This search concerns HfC (P6_3/mmc). We want its minimum direct gap to come to 0.907 eV, within 0.030 eV, by choosing the thickness of a film with (0001) faces. Each setting is calculated with PBE in FLEUR. The runs are limited to 4.6, 7, 9.3 and 11.6 Å.

We start at 4.6 Å. The result is 1.032 eV. The first run used the setting at one end of the range, and its result was too high. Only settings on one side of it are left. The next run uses 9.3 Å. It gives 0.494 eV.

The results at 4.6 Å and 9.3 Å lie on either side of the target. A run at 7 Å, between them, gives 0.902 eV. The tolerance is met. The search took three runs in total.